At what biaxial strain in the (0001) plane does the mean nearest-neighbour distance of Ta3NbV2N6 (P321) come to 2.066 Å, within 0.002 Å? This is settled by calculations with PET-OMat-S in UPET 0.3.1. Calculations are available only at -1.6, -0.8, 0, +0.8 and +1.6 %.

At +1.6 %, the first run yields 2.084 Å.

It is known that stretching a crystal usually moves its atoms apart. As the current value is too high, the next run uses +0.8 % and gives 2.076 Å.

A straight line through the last two runs reaches the target at about −0.20 %. The nearest available setting, 0 %, gives 2.067 Å.

This falls within the tolerance, which concludes the search.